# Selecting one of the crystals that contain lead by its formation energy

Which of 9 crystals that contain lead has a formation energy of -0.91 eV/atom, within 0.08 eV/atom? The formation energy is calculated for one candidate at a time with MACE-MPA-0 in MACE 0.3.16.

The following values of volume per atom come from earlier calculations on the candidates.

| candidate | structure | volume per atom (Å³) |
|---|---|---|
| SiPbO4 | Pmn2_1 | 11.146 |
| Ca2TiPbO6 | I4/m | 13.021 |
| Pb2SeS | P4/mmm | 28.829 |
| CaPbO2 | Pmma | 17.129 |
| KLi3PbO4 | P-1 | 12.920 |
| Ge4PbTe2Se3 | I4mm | 27.022 |
| ScNb2AlPb4O12 | Amm2 | 13.596 |
| MnCu2PbS4 | I-42m | 20.939 |
| SiGe2PbSe5 | Cm | 25.819 |

For crystals that contain lead, earlier results suggest that the formation energy is mostly higher where the volume per atom is larger. The choice of candidates follows this trend.

The first candidate is CaPbO2, with a formation energy of -2.04 eV/atom. The value falls short of the target. Next is SiGe2PbSe5, which has a larger volume per atom (25.819 Å³), and it gives -0.22 eV/atom. By a linear estimate from the last two results, the target lies near a volume per atom of 22.524 Å³. The closest remaining candidate is MnCu2PbS4 (20.939 Å³), which gives -0.36 eV/atom. The search ended without a match. Judging by the results so far and the rule that guided the search, the wanted crystal should have a volume per atom between 17.129 Å³ and 20.939 Å³, but none of the untried candidates falls in that range. The closest result was that of MnCu2PbS4, at -0.36 eV/atom.